The question is which strain along [111] under uniaxial stress brings the density of CeZrNi4 (F-43m) to 9.358 g/cm³, within 0.007 g/cm³. Each run uses LDA in VASP. The search is limited to runs at 0, +1, +2 and +3 %.

At +2 %, the result is 9.336 g/cm³. It is known that stretching a crystal usually lowers its density. With the current value too low, the next setting is 0 %, giving 9.408 g/cm³.

On a straight line through the last two points, the target lies at about +1.4 %. A run at the nearest setting, +1 %, gives 9.372 g/cm³. No available setting hits 9.358 g/cm³. The results for the neighbours +1 % and +2 % bracket it without either falling within tolerance. The best is +1 % at 9.372 g/cm³. Linear interpolation estimates about +1.4 %.

Table of runs, in order of execution:

<table>
<tr><th>strain (%)</th><th>density (g/cm³)</th></tr>
<tr><td>2</td><td>9.336</td></tr>
<tr><td>0</td><td>9.408</td></tr>
<tr><td>1</td><td>9.372</td></tr>
</table>